This section determines the pressure for which PbTiO3 (P4mm) attains an effective hole mass of 0.475 mₑ, to within 0.005 mₑ, using r2SCAN calculations in GPAW. Runs can be carried out only at 0, 4, 8 and 16 GPa, so the answer has to be found among these settings.

At 8 GPa, the first run gives a value of 0.450 mₑ. This falls short of the target. To learn which way the setting has to go, a second run is made at 4 GPa, giving 0.472 mₑ. With this result the target of 0.475 mₑ is met within the tolerance, and the search ends.